Which of the crystals of space group P-4m2 has the wanted formation energy?

Using GPAW 26.7.0 with PW91, we calculate the formation energy of 10 crystals of space group P-4m2 one at a time until one comes within 0.050 eV/atom of -0.594 eV/atom. The volume per atom of every candidate is already known from earlier calculations. The table below collects these values.

| candidate | volume per atom (Å³) |
|---|---|
| GaAlN2 | 11.377 |
| Si3Sn | 23.851 |
| Zr3HfS8 | 20.692 |
| Zr3HfO8 | 11.374 |
| GaAlAs2 | 23.696 |
| GaBP2 | 16.126 |
| GaAlSb2 | 29.919 |
| Al2AsP | 22.133 |
| GaAlP2 | 21.052 |
| Zr3HfSe8 | 24.099 |

Earlier results for crystals of space group P-4m2 show that those with a larger volume per atom mostly have a higher formation energy, which helps guide the choice here.

1. The first candidate is GaAlAs2, with a formation energy of -0.438 eV/atom.
2. Too high, so a smaller volume per atom is called for. The next choice is Al2AsP, at 22.133 Å³, and it yields -0.600 eV/atom.

This is the crystal we were looking for, so the search stops here.